# Adjusting the shear strain between [100] and [001] to reach a set mean nearest-neighbour distance in BaSrHf2O6 (P4/mmm)

The aim was to find the shear strain between [100] and [001] for which BaSrHf2O6 (P4/mmm) has a mean nearest-neighbour distance of 2.2198 Å, to a tolerance of 0.0005 Å. Calculations were carried out with PBEsol in SIESTA 5.4.2. Runs are available at 0, +1.5, +3 and +4.5 % and at no other settings.

At 0 %, the initial run gave a value of 2.2256 Å. An extreme setting was used for the first run, and its value exceeded the target. The remaining candidates therefore all lay to one side of it. Moving to +1.5 % gave 2.2232 Å.

A linear estimate based on the last two runs places the target near +3.6 %. We therefore calculated at +3 %, the closest available setting, and obtained 2.2200 Å. The result is within the tolerance, and no further runs were needed. In total the search took three runs.